# HfWSi2O8 (Imm2): biaxial strain in the (001) plane required for a given band gap

Calculations with GLLB-SC in GPAW are used to find the biaxial strain in the (001) plane at which the band gap of HfWSi2O8 (Imm2) equals 1.21 eV to within 0.01 eV. Structures used here come from an earlier relaxation with r2SCAN. The search is confined to -1, 0, +1 and +2 %, since runs are possible at these settings only.

A first run at 0 % gives a value of 1.39 eV. The result lies above the target. A second run at +2 % is made to find the direction and yields 1.21 eV. The search ends here, since the result is close enough to the target. Total: two runs.